**MgNi2Te3 (P6_322): biaxial strain in the (0001) plane needed for a chosen strain normal to the plane**

Goal: find the biaxial strain in the (0001) plane at which the strain normal to the plane of MgNi2Te3 (P6_322) reaches 0.96 %, within 0.20 %. Calculations with r2SCAN in the unnamed code answer this. Calculations are available at -1.6, -0.8, +0.8 and +1.6 % and at no other settings.

At +0.8 % the result is -0.97 %. Current result too low, and a crystal that is stretched in a plane usually gets thinner across it, so the search moves to -1.6 %. Result: 2.21 %. The last two runs give a linear estimate of about -0.66 %. Nearest available: -0.8 %, with 1.06 %. This is within the tolerance, so the search ends.